Among 9 crystals that contain titanium, we look for one whose formation energy lies within 0.070 eV/atom of -0.810 eV/atom. The calculations use VASP 6.6.1 at the r2SCAN level, one candidate at a time. Each candidate's mean nearest-neighbour distance has already been calculated. The values are summarised in the table below.

\begin{tabular}{lr}
\hline
candidate & mean nearest-neighbour distance (Å) \\
\hline
Ti2SnPb3O9 (P4mm) & 2.0562 \\
Ti8Al4CN3 (P-3m1) & 2.2714 \\
TiTa2NbC4 (C2/m) & 2.2020 \\
ZrTi3Co4Sb4 (P-43m) & 2.5478 \\
HfTi5Si4 (P4/m) & 2.5266 \\
ZrTiGe (R3m) & 2.5624 \\
TiV3O8 (C222) & 1.9137 \\
TiInP2 (P4/mmm) & 2.5963 \\
Hf4TiN5 (I4/mmm) & 2.2024 \\
\hline
\end{tabular}

The choice of candidate is guided by earlier results for crystals that contain titanium: in these, the mean nearest-neighbour distance and formation energy mostly rise together, so a larger mean nearest-neighbour distance points to a higher formation energy. We begin with ZrTi3Co4Sb4, which gives -0.692 eV/atom. Too high. The next choice is Ti8Al4CN3, whose mean nearest-neighbour distance of 2.2714 Å is smaller, and it yields -1.184 eV/atom. Drawing a straight line through the two most recent results points to a mean nearest-neighbour distance near 2.4815 Å. We therefore try HfTi5Si4 (2.5266 Å) and obtain -0.790 eV/atom. With this result inside the tolerance, the crystal sought has been found.